At which pressure does the band gap of HgI (I4/mmm) come to 1.186 eV, within 0.040 eV? Calculations with r2SCAN+D3(BJ) in VASP are used to answer this. Only the following settings can be computed: 0, 1, 2 and 3 GPa.

The initial run is at 0 GPa. It gives 1.758 eV. The first run used the setting at one end of the range. Its value was too high. Only settings on one side are left, so 1 GPa is next. It gives 1.478 eV.

From a straight line through the two latest points, the target lies at about 2.0 GPa. At 2 GPa, the nearest setting, the result is 1.260 eV. Moving further in the same direction to 3 GPa gives 1.083 eV. Between 2 GPa and 3 GPa no further setting is available, and the target of 1.186 eV falls between their results. Neither is close enough. 2 GPa comes nearest with 1.260 eV. A linear estimate puts the target at roughly 2.4 GPa.